At which biaxial strain in the (001) plane does the strain normal to the plane of CsI (rock salt) reach 0.3 %, to within 0.1 %? Calculations with PBEsol in Quantum ESPRESSO are used to find out. Runs are possible at -3, -1.5, +1.5 and +3 % and at no other settings.

We begin at +1.5 %, which gives -0.3 %. The value so far is too low. Since a crystal that is stretched in a plane usually gets thinner across it, the next setting to try is -3 %, which gives 0.7 %.

The last two points, joined by a straight line, reach the target at about -1.2 %. The closest available setting, -1.5 %, gives 0.3 %. Since this is close enough to 0.3 %, the search ends at this point.